## Finding the biaxial strain in the (0001) plane that gives MgZnGe2O6 (R3) the wanted minimum direct gap

We want to find the biaxial strain in the (0001) plane at which MgZnGe2O6 (R3) has a minimum direct gap of 4.7 eV, within 0.1 eV. The runs are done with HSE06@PBE in GPAW. The crystal structures had been relaxed with PBEsol before these calculations. Keep in mind that calculations are available only at 0, +1.5, +3 and +4.5 %, so the answer has to be one of these settings.

At +4.5 %, the first calculation yields 3.8 eV.

A value that is too low at an extreme setting leaves only one direction open. Accordingly, +1.5 % was examined next, and it gave 4.7 eV.

The target is met within the tolerance, and the search is complete.